**Finding the biaxial strain in the (0001) plane that gives Zr6FeTe2 (P-62m) the wanted mean nearest-neighbour distance**

To find out at which biaxial strain in the (0001) plane the mean nearest-neighbour distance of Zr6FeTe2 (P-62m) equals 2.7978 Å within 0.0020 Å, a series of PBE runs was made in Quantum ESPRESSO. The available runs cover -3, -1.5, 0, +1.5 and +3 %, and nothing in between or beyond.

We start at +1.5 %, which gives 2.8285 Å. The value so far is too high. Since stretching a crystal usually moves its atoms apart, the next setting to try is 0 %, which gives 2.8159 Å. Drawing a straight line through the last two results puts the target near -2.2 %. The nearest setting we can use is -1.5 %, with a result of 2.8060 Å. Going by a straight line through the last two runs, the target should be at about -2.7 %. Running at the nearest setting, -3 %, gives 2.7987 Å. It is within the tolerance, so the search is done after four runs.